Task: find the biaxial strain in the (001) plane that brings the volume per atom of Ca3SbAs (Pmm2) to 35.348 Å³ (tolerance 0.090 Å³). Method: PET-OMAD-S, program: UPET 0.3.1. The calculations are restricted to the settings -1, 0, +1 and +2 %.

At 0 %, the first run yields 35.145 Å³.

The current result is too low. It is known that stretching a crystal usually gives it more volume. The search therefore moves to +1 %, which yields 35.613 Å³. No setting meets the tolerance. The target 35.348 Å³ lies between the results for 0 % and +1 %, which are neighbours, but neither result is close enough. The closest is 0 %, with 35.145 Å³. A straight line between the two results reaches the target at about +0.4 %.